Our goal is a density of 5.592 g/cm³ for CdSe (wurtzite), within 0.010 g/cm³, and the setting we can change is the biaxial strain in the (10-10) plane. We find it by running HSEsol calculations in the unnamed code. Before we look for an answer, keep in mind that calculations can only be run at a fixed set of settings, namely -2, -1, 0, +1 and +2 %.

Our first calculation is at 0 %, and the result is 5.690 g/cm³. The value so far is too high. We know that stretching a crystal usually lowers its density, so the next setting should lie on the side this points to. We try +2 %, which gives 5.590 g/cm³. We have reached 5.592 g/cm³ within the tolerance, and the search ends here. Interpolating between our results, we find that the value would be exactly 5.592 g/cm³ at about +1.96 %.